Pressure required for a given volume per atom of BaSnO3 (cubic perovskite)

At which pressure does the volume per atom of BaSnO3 (cubic perovskite) come to 13.27 Å³, within 0.10 Å³? Calculations with PBE, performed in the unnamed code, are used to answer this. Calculations are available only at the following settings: -2, -1, 0, 0.9, 2.1, 4.5, 9, 15, 22.5 and 30 GPa.

A first calculation at 0 GPa yields 14.56 Å³. With the result too high, the next setting is chosen on the side indicated by physics: pressure lowers the volume per atom. The run at 0.9 GPa returns 14.47 Å³. A linear estimate from the last two runs places the target near 12.90 GPa. The run is therefore made at 15 GPa, the closest available setting, and gives 13.32 Å³. The result is close enough to the target, and the search stops after three runs.